## Which pressure yields the wanted linear thermal expansion coefficient at 300 K for ZrO2 (P4_2/nmc)

Task: find the pressure at which the linear thermal expansion coefficient at 300 K of ZrO2 (P4_2/nmc) reaches 5.9 ×10⁻⁶/K, within 0.2 ×10⁻⁶/K. Calculations with PBEsol in VASP 6.6.1 answer this. At 0, 5, 10, 15 and 20 GPa a run is possible, and at no other setting.

A first calculation at 5 GPa returns 8.6 ×10⁻⁶/K.
Too high so far. With a single point the direction is unknown, so 0 GPa is tried next, giving 10.3 ×10⁻⁶/K.
The last two results, joined by a straight line, point to about 12.9 GPa. At 15 GPa, the closest setting, the value is 6.5 ×10⁻⁶/K.
The change helped but did not suffice. At 20 GPa, further along, the value is 5.8 ×10⁻⁶/K.
Close enough to 5.9 ×10⁻⁶/K. The search stops after four runs.